# Screening of carbon-doped crystals that contain nitrogen by substitution energy

This section looks for a substitution energy of 3.509 eV, to within 0.100 eV, among 13 carbon-doped crystals that contain nitrogen. The substitution energy of each candidate is computed separately with PET-OMAD-S in UPET. Values of the change in volume per atom for all candidates were available from earlier calculations and are collected below.

| candidate | crystal structure | defect | change in volume (%) |
|---|---|---|---|
| B4PN3 | Pmm2 | C-doped, cell of 32 atoms | -4.03 |
| Ga4PN3 | P-43m | C-doped, cell of 32 atoms | 0.47 |
| Ca4In2N | I4_1/amd | C-doped, cell of 28 atoms | 1.88 |
| Zr3TiN4 | P4/mmm | C-doped, cell of 32 atoms | 0.52 |
| Hf2TiNb3N6 | P3m1 | C-doped, cell of 48 atoms | 0.22 |
| WMoN2 | P6_3/mmc | C-doped, cell of 32 atoms | 0.19 |
| AlGa5N6 | P3m1 | C-doped, cell of 48 atoms | 0.51 |
| TaNbN2 | Pmm2 | C-doped, cell of 32 atoms | 0.29 |
| Hf3TiN4 | R-3m | C-doped, cell of 32 atoms | 0.52 |
| Al2Ga2AsPN2 | P2 | C-doped, cell of 32 atoms | -3.28 |
| Cu3N | ReO3 type | C-doped, cell of 32 atoms | 0.33 |
| Ti4MoN5 | C2/m | C-doped, cell of 30 atoms | 0.37 |
| TaNbN | P3m1 | C-doped, cell of 27 atoms | 0.40 |

Earlier results for carbon-doped crystals that contain nitrogen show that those with a larger change in volume per atom mostly have a higher substitution energy. This trend guides the choice of candidates.

The first candidate is C-doped WMoN2, with a substitution energy of 0.429 eV.

This lies below the target. With its larger change in volume per atom of 1.88 %, C-doped Ca4In2N is calculated next and gives 3.562 eV.

This result lies within the tolerance, so this crystal is the one looked for.